Search over thickness of a hydrogen-capped film with (001) faces for a set electron affinity in Si (diamond)

For Si (diamond), the question is which thickness of a hydrogen-capped film with (001) faces gives an electron affinity of 3.64 eV, to within 0.03 eV. It is answered with PBE calculations in VASP. Only the following settings can be calculated: 4.1, 8.2, 12.2 and 16.3 Å.

At 12.2 Å, the first result is 3.87 eV. As the value is too high and the direction is not yet known, the next run is at 8.2 Å. It yields 3.66 eV. That meets the target of 3.64 eV within the tolerance, and the search stops after two runs.